The aim is to identify the pressure for which the volume per atom of GaIn2Se2S2 (P3m1) equals 21.618 Å³ to within 0.200 Å³. This is addressed by calculations with CP2K at the LDA level. Runs are possible at 0, 2, 4 and 8 GPa only, and no other settings were considered.

Starting at 0 GPa, the calculation yields 24.615 Å³. Because pressure lowers the volume per atom, and the current value is too high, the search was moved to 2 GPa. There, 23.567 Å³ was obtained. The last two runs define a straight line that meets the target near 5.7 GPa. The closest setting that can be used is 4 GPa, which gives 22.783 Å³. A linear estimate from the last two runs places the target at about 7.0 GPa. The calculation is therefore performed at 8 GPa, the closest available setting, and yields 21.540 Å³. Since the deviation from 21.618 Å³ is within the tolerance, this setting was accepted and the search was terminated after four runs.